### Mean nearest-neighbour distance of Ta2O5 (C2/c) as a function of biaxial strain in the (001) plane

We look for the biaxial strain in the (001) plane at which Ta2O5 (C2/c) has a mean nearest-neighbour distance of 1.8985 Å, within 0.0004 Å. The runs use HSE06 in VASP. Runs can be carried out at 0, +0.5, +1 and +1.5 % and at no other setting.

Starting at 0 % gives 1.8897 Å. The value so far is too low. Since stretching a crystal usually moves its atoms apart, the next run uses +0.5 %. It gives 1.8924 Å. From the last two runs, a straight line puts the target near +1.63 %. Taking the closest setting, +1.5 %, gives 1.8983 Å. This meets the target: at +1.5 %, the value is 1.8983 Å. The search took three runs.